## Screening crystals of space group Cm that contain nitrogen by effective hole mass

Which of these 10 crystals of space group Cm that contain nitrogen has an effective hole mass of 0.370 mₑ, within 0.050 mₑ? We find out by running r2SCAN+rVV10 in VASP 6.6.1 on one candidate at a time. We take the crystal structures as relaxed beforehand with PBEsol, and compute everything here on top of them.

From earlier calculations we already have the band gap of each candidate, and we put them in a table.

```
candidate   band gap (eV)
Al2Ga3N5             3.04
AlGaInN3             1.73
Al2GaIn2N5           1.53
YSc2In2N5            1.61
B4P3N                0.48
B4PN3                1.47
B2PN                 1.30
YAl2GaN4             2.60
ScAl2GaN4            3.53
YSc3B2N6             2.40
```

Here the band gap helps us. For crystals of space group Cm that contain nitrogen, earlier results show that a larger band gap mostly means a larger effective hole mass, so we pick candidates accordingly. Our first calculation, for AlGaInN3, gives an effective hole mass of 0.492 mₑ. The result is above the target, so we go for a smaller band gap. With Al2GaIn2N5, at 1.53 eV, we get 0.935 mₑ. The rule of thumb fails for Al2GaIn2N5, whose result moves away from the target. We note that band gap isn't all that counts and keep going. Since we're above the target, we try B4P3N, with its smaller band gap of 0.48 eV. It gives 0.344 mₑ. This crystal meets 0.370 mₑ, and we need to look no further.